**Search over biaxial strain in the (110) plane for a target Fermi velocity of MnFe3 (P4/mmm)**

Calculations with PBE in GPAW 26.7.0 were used to find at which biaxial strain in the (110) plane the Fermi velocity of MnFe3 (P4/mmm) came to 2.614 ×10⁵ m/s, within 0.005 ×10⁵ m/s. The settings open to the runs were limited to -2, -1, 0, +1 and +2 %.

At 0 %, the first result was 2.578 ×10⁵ m/s. The value fell short of the target, and one run alone gave no direction. A run at -1 % followed and gave 2.615 ×10⁵ m/s. The target of 2.614 ×10⁵ m/s was reached at -1 %, with 2.615 ×10⁵ m/s, after two runs.